This entry searches 11 films that contain manganese for a surface energy of 1.2 J/m², within 0.1 J/m². Each candidate is calculated in turn with PBEsol in GPAW 26.7.0.

Below is the mean nearest-neighbour distance for every candidate. These values were calculated earlier.

```
candidate       crystal structure    film  mean nearest-neighbour distance (Å)
MnInNi2(110)              Heusler   6.3 Å                                 2.50
MnFeCoPt(110)                P4mm   8.0 Å                                 2.45
RbMnSb(100)                P4/nmm   6.9 Å                                 2.87
MnSe(001)               rock salt  10.5 Å                                 2.58
MnRh2Sn(110)              Heusler   6.6 Å                                 2.61
MnCoGe(11-20)            P6_3/mmc   4.0 Å                                 2.45
CaMnFeAs2(100)              I-4m2   3.8 Å                                 2.45
Mn2CuSn(100)                 Ama2   8.6 Å                                 2.56
LaMnSi(100)                P4/nmm  10.0 Å                                 2.49
MnAlAu2(110)              Heusler   8.9 Å                                 2.71
MnFe(110)               CsCl type   5.9 Å                                 2.37
```

Earlier data on films that contain manganese link the mean nearest-neighbour distance to the surface energy. A larger mean nearest-neighbour distance there mostly means a lower surface energy. This directs the search. The first run is for MnFe(110). Its surface energy is 3.1 J/m². Too high. MnAlAu2(110) is chosen next for its larger mean nearest-neighbour distance of 2.71 Å. The result is 1.2 J/m². This crystal is the one sought. The search ends.